## GaSb (zinc blende): volume per atom against share of Ga replaced by Al

Aim: find the share of Ga replaced by Al at which GaSb (zinc blende) has a volume per atom of 29.13 Å³ (tolerance 0.02 Å³). Method: PBE+D3(BJ), run in VASP 6.6.1. The available settings are 0, 25, 50, 75 and 100 %. No runs are possible between or beyond them.

Began at 25 % and got 28.88 Å³. Since the value is too low and one run cannot show the trend, a run at 50 % follows. It gives 28.99 Å³. The last two runs, joined by a straight line, meet the target at roughly 82 %. Using 75 %, the nearest available, gives 29.09 Å³. The change was in the right direction but too small. Continued to 100 %, which gives 29.18 Å³. Search ended without a match. The target (29.13 Å³) falls between the results for 75 % and 100 %, which are adjacent settings, yet both are outside tolerance. 75 % comes nearest with 29.09 Å³. Linear interpolation puts the target at roughly 86 %.